This entry documents a search for the pressure at which GaIn3Pt2 (P-4m2) attains a mean nearest-neighbour distance of 2.6710 Å (tolerance 0.0020 Å), using PBEsol in VASP. Results exist for the settings 0, 1.5, 3 and 4.5 GPa only. Intermediate settings were not computed.

A first calculation at 0 GPa gives 2.7024 Å. As pressure usually brings the atoms closer together, and the value obtained so far was too high, the search continued with 3 GPa. The result was 2.6799 Å. A straight line through the last two runs reaches the target at about 4.2 GPa. The nearest available setting is 4.5 GPa, which gives 2.6696 Å. This is within the tolerance, and the search ends here.